**Finding the biaxial strain in its plane that sets the ionisation energy of ZrHf2S6 (single layer)**

For ZrHf2S6 (single layer), the biaxial strain in its plane is changed until the ionisation energy is 6.812 eV, within 0.020 eV. All runs are done with HSE06@PBE in GPAW. Before these calculations, the structures had been relaxed with PBEsol. Only the values -2, -1, 0, +1 and +2 % can be sampled in the calculations.

We start at 0 %. The result is 6.869 eV. The value is too high. With one run, the direction is not yet known. A second run at -1 % gives 6.778 eV. We found no setting that fits. -1 % and 0 % are neighbouring settings, and their results bracket the target of 6.812 eV. Both fall outside the tolerance. -1 % gives the closest value, 6.778 eV. A straight line between the two results meets the target at about -0.6 %.